Which pressure gives AlBN2 (P-6m2) an effective electron mass of 0.718 mₑ, within 0.030 mₑ? This is found by calculation, with LDA (VWN) in FLEUR. Relaxation of the structures was done first, with rVV10. The choice is restricted to 0, 2, 4 and 6 GPa.

First run at 2 GPa: the result is 0.666 mₑ.

This falls short, but a single run gives no direction. A second run, at 4 GPa, gives 0.579 mₑ.

A straight line through the two latest points meets the target at roughly 0.8 GPa. Next is 0 GPa, the nearest available, giving 0.814 mₑ.

No setting meets the tolerance. The target of 0.718 mₑ lies between the results for 0 GPa and 2 GPa, which are neighbouring settings, but neither is close enough. The nearer is 2 GPa, at 0.666 mₑ. A straight line between the two results reaches 0.718 mₑ at about 1.3 GPa.